Selection of crystals that contain tungsten by formation energy

The aim is to identify, among 12 crystals that contain tungsten, a crystal with a formation energy within 0.04 eV/atom of −0.78 eV/atom. The formation energy is obtained with rev-vdW-DF2 in CP2K 2026.2 for a single candidate at a time.

Previous calculations have established the mean nearest-neighbour distance of all candidates. The values are collected in the table that follows.

| candidate | structure | mean nearest-neighbour distance (Å) |
|---|---|---|
| TaWCN | Cm | 2.183 |
| NbWSe4 | P-6m2 | 2.587 |
| WS2 | R3m | 2.415 |
| Ta5WN6 | Pmm2 | 2.209 |
| W2Se3S | P3m1 | 2.508 |
| WMoSe4 | P-6m2 | 2.551 |
| ZrHfWSe6 | P3m1 | 2.645 |
| PtWSe4 | P2/m | 2.550 |
| NbWS4 | Pm | 2.426 |
| WMo3Te7S | Pm | 2.720 |
| TaNbWSi6 | Fmm2 | 2.664 |
| WSeS | C2/m | 2.459 |

The choice follows a trend seen in earlier results for crystals that contain tungsten, in which a larger mean nearest-neighbour distance mostly goes with a higher formation energy.

The search begins with WMoSe4. Its formation energy is calculated to be −0.59 eV/atom. Being too high, this result points to a crystal with a smaller mean nearest-neighbour distance. The choice falls on WSeS (2.459 Å), which yields −0.77 eV/atom. The search thus ends with this crystal, whose value matches the target of −0.78 eV/atom within the tolerance.